Target density of TiWN2 (R-3m): scan over pressure

Calculations with r2SCAN+rVV10 in VASP 6.6.1 were used to find the pressure giving TiWN2 (R-3m) a density of 11.11 g/cm³, within 0.01 g/cm³. Only the settings 0, 1.5, 3 and 6 GPa were available for the runs.

The run at 0 GPa came first and gave 11.06 g/cm³. The result up to this point was too low, and pressure raises the density. The search therefore went on with 3 GPa, which gave 11.15 g/cm³. The last two runs, joined by a straight line, met the target near 1.7 GPa. The next run used 1.5 GPa, as near as was available, and gave 11.11 g/cm³. With this the target was reached within the tolerance. The search took three runs in total.